## Biaxial strain in the (010) plane as a route to a target density in TiTa3Mo4 (Cmm2)

To find the biaxial strain in the (010) plane that brings the density of TiTa3Mo4 (Cmm2) to 11.975 g/cm³ within 0.007 g/cm³, runs with PET-OMat-S in UPET are made at several settings. Runs could be performed at -0.5, 0, +0.5 and +1 % and at no other settings.

Starting at 0 %, the value obtained is 12.069 g/cm³. The value so far was too high. Since stretching a crystal usually lowers its density, the next run moved to +0.5 %, which gave 12.020 g/cm³. On a straight line through the two latest results, the target falls at about +0.96 %, and the run at +1 %, the nearest available setting, gives 11.973 g/cm³. That result is within the tolerance, and no further runs were needed.